Which of 11 crystals of space group P-43m has a minimum direct gap of 1.38 eV, within 0.20 eV? We calculate the minimum direct gap for one candidate at a time, with G0W0@PBEsol in VASP. Before these calculations, all structures had been relaxed with PBEsol. We start from the mean atomic mass, which is known for all candidates:

| candidate | mean atomic mass (u) |
|---|---|
| SiSn3C4 | 54.0 |
| Si3Ge4Sn | 61.7 |
| Si3C5 | 18.0 |
| Al3BN4 | 18.5 |
| AlIn3P4 | 61.9 |
| Mg3CdS4 | 39.2 |
| AlB3N4 | 14.4 |
| Al3InP4 | 40.0 |
| Si5Ge3 | 44.8 |
| Hf4CoIr3Sb4 | 153.0 |
| VCu3S4 | 46.2 |

The mean atomic mass helps us here. In earlier results for crystals of space group P-43m, crystals with a higher mean atomic mass mostly had a smaller minimum direct gap.

1. We start with Si3Ge4Sn. The result is 0.66 eV.
2. The result is too low. A crystal with a lower mean atomic mass should help. We choose VCu3S4, at 46.2 u, and get 2.60 eV.
3. A linear estimate through the two most recent results gives a mean atomic mass of about 55.9 u. Of the candidates still available, SiSn3C4 lies nearest at 54.0 u, and its result is 2.25 eV.

After three runs, the search stops. The results and the search rule point to a mean atomic mass between 54.0 u and 61.7 u. None of the remaining candidates lies there. The nearest value came from Si3Ge4Sn: 0.66 eV.